I looked for a longitudinal speed of sound of 4.51 km/s, within 0.08 km/s, among 13 crystals that contain tellurium. Each candidate was calculated in turn, using PBEsol in VASP 6.6.1. The table lists the volume per atom of every candidate. These values come from earlier calculations.

```
candidate   structure  volume per atom (Å³)
Cd4TeSe2S       P-42m                 28.74
Zn6TeS5          P3m1                 20.57
CoTe2            Pnnm                 20.95
Sr2TeSe        P4/mmm                 33.16
In2CuAsTe2      I-4m2                 29.19
K4SnTe4         P-43m                 40.39
Mg2Cd2TeS3        R3m                 25.77
Zn4TeSe3         Pmm2                 23.73
ZnCd2HgTe4         Cm                 32.63
Tl2Te5           I4/m                 33.62
AlGaTeS2         P4_3                 25.04
LaYTe3           P3m1                 33.64
Rb6TeSe2         Immm                 44.54
```

Earlier results help here. For crystals that contain tellurium, those with a larger volume per atom mostly show a lower longitudinal speed of sound. So the volume per atom guides the search.

LaYTe3 came first, with a result of 3.07 km/s.

Too low. Next was CoTe2, with a smaller volume per atom of 20.95 Å³. The result was 4.50 km/s.

This one fits, so I stopped here.